**Adjusting biaxial strain in the (100) plane to reach a chosen mean nearest-neighbour distance for HfSnO4 (Pmma)**

We want the biaxial strain in the (100) plane that brings the mean nearest-neighbour distance of HfSnO4 (Pmma) to 1.97 Å, give or take 0.01 Å. Calculations with r2SCAN+D3(BJ)-ATM, run in the unnamed code, are used to find it. Worth bearing in mind that runs are limited to -4.5, -3, -1.5 and 0 %.

First run at -1.5 %: 1.95 Å. 0 % was chosen next because stretching a crystal usually moves its atoms apart and the last value was too low. It comes out at 1.97 Å. Inside the tolerance, so no further runs are needed. Two runs in all.